10 films that contain magnesium are candidates. Goal: surface energy 0.50 J/m² within 0.06 J/m². The surface energy of each is computed in turn with PBE in VASP.

Earlier calculations give the following values of mean nearest-neighbour distance for the candidates.

| candidate | crystal structure | film | mean nearest-neighbour distance (Å) |
|---|---|---|---|
| MgCdS2(11-20) | R-3m | 15.2 Å | 2.567 |
| MgFeB4(11-20) | P6/mmm | 4.5 Å | 1.909 |
| MgNi2AgGe2(100) | Pmn2_1 | 8.1 Å | 2.471 |
| SrMg2Bi2(11-20) | P-3m1 | 9.7 Å | 3.014 |
| MgNiO2(11-20) | R-3m | 9.0 Å | 2.041 |
| MgPd(110) | CsCl type | 9.0 Å | 2.718 |
| MgScGaO4(11-20) | R3m | 5.0 Å | 1.943 |
| Mg4ZnO5(001) | Immm | 7.5 Å | 2.046 |
| MgS(10-10) | P6_3mc | 3.5 Å | 2.290 |
| Mg2Zn3O5(100) | C2/m | 10.2 Å | 2.076 |

Among films that contain magnesium, a larger mean nearest-neighbour distance mostly goes with a lower surface energy, according to earlier results. The search uses this.

The search begins with MgPd(110), which gives 1.09 J/m².

Too high. Next is SrMg2Bi2(11-20), with the larger mean nearest-neighbour distance of 3.014 Å, giving 0.48 J/m².

SrMg2Bi2(11-20) meets the target of 0.50 J/m² with 0.48 J/m², after two runs.